On the pressure required for a prescribed band gap of HfSn3F10 (Pmmm)

At which pressure does the band gap of HfSn3F10 (Pmmm) come to 2.050 eV, within 0.007 eV? This is determined from PBE calculations carried out in GPAW 26.7.0. Only the settings 0, 3, 6, 9 and 12 GPa are accessible to the calculations.

A first calculation at 0 GPa gives 2.190 eV. The search began at an extreme of the available settings. The value obtained there was too high, which leaves only settings on one side. Of these, 3 GPa is taken next and gives 2.150 eV. The last step was in the correct direction but too small. A further step to 6 GPa yields 2.116 eV. Linear estimation from the last two results places the target near 11.8 GPa. The closest setting available is 12 GPa, where the value is 2.053 eV. The result is within the tolerance, so the search is complete after four runs.